The task is to find the biaxial strain in the (001) plane at which ZrCoMoSi2 (I-4m2) has a volume per atom of 15.31 Å³, to within 0.01 Å³. The calculations use MACE-MPA-0 in MACE. Only the following settings are available for runs: -0.5, 0, +0.5 and +1 %.

At −0.5 %, the starting point, the result is 15.18 Å³.
The value so far is too low. Since stretching a crystal usually gives it more volume, the next setting should be 0 %. The run at 0 % gives 15.24 Å³.
The linear estimate from the last two runs is about +0.58 %. The nearest setting we can use is +0.5 %, and it yields 15.31 Å³.
That is within the tolerance, and the search is complete.